### Finding the biaxial strain in the (111) plane at which CaO (rock salt) reaches a target maximum zone-centre phonon frequency without LO shift

We sought the biaxial strain in the (111) plane at which the maximum zone-centre phonon frequency without LO shift of CaO (rock salt) reaches 286.97 cm⁻¹, within 2.00 cm⁻¹, using N12 calculations in VASP. Within this study, runs can be made at -1.6, -0.8, 0, +0.8 and +1.6 % and at no other setting.

We started at 0 %, which gives 266.53 cm⁻¹. Being too low, the result alone does not indicate the way to go, so we tried -1.6 % next and obtained 285.98 cm⁻¹. Since this result is within the tolerance, no further runs were needed. In total, the search took two runs.